Among 13 crystals of four elements, one is sought whose maximum zone-centre phonon frequency without LO shift is 759.7 cm⁻¹ within 20.0 cm⁻¹. Calculations with LDA in the unnamed plane-wave code are run on one candidate after another.

Here is the bulk modulus of each candidate, from earlier calculations.

```
candidate   structure  bulk modulus (GPa)
BaBiClO2         Cmcm                50.2
WSiGe2O8         C2/m               253.7
BaLaTi2O6       Fm-3m               207.4
YSc2In2N5        Imm2               199.1
Hg6TeSe3S2       P3m1                57.2
Y2ScInN4         R-3m               193.6
GaInSeS           R3m                33.1
Zn2HgSeS2          Cm                74.8
Ga3InCu4O8       C2/m               171.6
ZnCd2Te2Se       Imm2                52.6
Ca2TiRuO6      P4/mmm               215.2
V4FeCuO12         P-1                40.1
TiCoNiSi6        I4mm               163.8
```

We can use a trend seen before in crystals of four elements: a higher bulk modulus mostly comes with a higher maximum zone-centre phonon frequency without LO shift. It points to the next candidate.

Candidate one is TiCoNiSi6, which gives 429.6 cm⁻¹.

That is below the target. A crystal with a higher bulk modulus should help, so WSiGe2O8 (253.7 GPa) is next, giving 813.7 cm⁻¹.

Drawing a straight line through the last two results, the target should lie near a bulk modulus of 241.1 GPa. The closest remaining candidate is Ca2TiRuO6 (215.2 GPa), which gave 856.6 cm⁻¹.

The result for Ca2TiRuO6 moved away from the target, against the rule of thumb. So the bulk modulus is not all that counts. Since the result is too high, we turn to Y2ScInN4, which has a lower bulk modulus (193.6 GPa). It gives 593.7 cm⁻¹.

The linear estimate is a bulk modulus of about 207.2 GPa. BaLaTi2O6, whose bulk modulus is 207.4 GPa, comes nearest and gives 766.6 cm⁻¹.

That matches 759.7 cm⁻¹ within the tolerance, so this is our crystal.